This section searches 12 crystals of space group Fm-3m that contain bromine for one with a band gap of 2.754 eV within 0.200 eV. Each candidate's band gap is calculated in turn with GLLB-SC, using GPAW 26.7.0. Prior to these calculations, all structures had been relaxed using r2SCAN.

The mean atomic mass is already known for every candidate and is listed below.

| candidate | mean atomic mass (u) |
|---|---|
| K2SeBr6 | 70.7 |
| Rb2SnBr6 | 85.5 |
| K2TeBr6 | 76.1 |
| Cs2AgSbBr6 | 97.5 |
| K2SnBr6 | 75.1 |
| Na3YBr6 | 63.7 |
| K2PtBr6 | 83.6 |
| K2AgSbBr6 | 78.7 |
| Cs2PtBr6 | 104.5 |
| Cs2AgBiBr6 | 106.2 |
| CsTlBr3 | 115.4 |
| Cs2YAgBr6 | 94.2 |

Among crystals of space group Fm-3m that contain bromine, a higher mean atomic mass has mostly gone with a smaller band gap in earlier results. This trend is used to choose which candidate to try.

The search starts with Cs2PtBr6, which gives 2.520 eV.

This is too low, so a crystal with a lower mean atomic mass comes next: Cs2AgSbBr6, whose mean atomic mass is 97.5 u. It gives 1.649 eV.

The result for Cs2AgSbBr6 moved away from the target, against the rule of thumb, so the mean atomic mass is evidently not the only factor. The search continues. With the value below the target, a candidate with a lower mean atomic mass is needed, and Rb2SnBr6 (85.5 u) gives 2.811 eV.

This meets the target of 2.754 eV to within tolerance, and the search among the crystals ends.